Goal: find the thickness of a film with (11-20) faces at which YGa2 (P6/mmm) has a density of states near the Fermi level of 0.780 states/eV per atom (±0.009 states/eV per atom). All runs used PBEsol in GPAW. Geometries come from an earlier relaxation with PBE. Runs are only available at 6.3, 8.5, 10.6 and 12.7 Å.

The first run, at 6.3 Å, gives 0.824 states/eV per atom. The value from the first run, at the edge of the available settings, is too high. That leaves one direction only, and 10.6 Å gives 0.716 states/eV per atom.

The target lies between the results at 6.3 Å and 10.6 Å, so next is 8.5 Å: 0.786 states/eV per atom. This is within the tolerance, and the search is done.